Progress on a search of crystals that contain niobium by formation energy

Which of the 12 crystals that contain niobium reaches a formation energy of -0.48 eV/atom, within 0.04 eV/atom? We answer this by calculating candidates one at a time with PET-OMAD-S in UPET 0.3.1. Below are the values of mean nearest-neighbour distance for all candidates, as obtained in earlier calculations.

```
candidate     structure  mean nearest-neighbour distance (Å)
Ti2NbAl5           Pmm2                                 2.73
Ti3Nb            I4/mmm                                 2.71
TiNb2CN2             Pm                                 2.08
TaNb5N6            Pmm2                                 2.21
NbN             WC type                                 2.22
ZrTaNb2N4         P-6m2                                 2.19
Ti2NbRu3           Cmmm                                 2.66
RbNbS3             Amm2                                 2.50
TaNbC2           P4/mmm                                 2.22
Ti6TaNb5Al12       I4mm                                 2.80
NbPd3            I4/mmm                                 2.74
ScNbGe4            F222                                 2.68
```

For crystals that contain niobium, previous results suggest that the mean nearest-neighbour distance and the formation energy tend to rise together: a larger mean nearest-neighbour distance mostly means a higher formation energy. The search makes use of this.

For the first candidate, Ti3Nb, the result is 0.07 eV/atom.

The result is above the target, which points to a crystal with a smaller mean nearest-neighbour distance. Next is NbN (2.22 Å), giving -1.35 eV/atom.

The last two results define a straight line that reaches the target at a mean nearest-neighbour distance of about 2.52 Å. Among those left, RbNbS3 is closest (2.50 Å), and its result is -1.03 eV/atom.

The result is below the target, which points to a crystal with a larger mean nearest-neighbour distance. Next is ScNbGe4 (2.68 Å), giving -0.48 eV/atom.

With this value inside the tolerance, the search is complete and this crystal is the answer.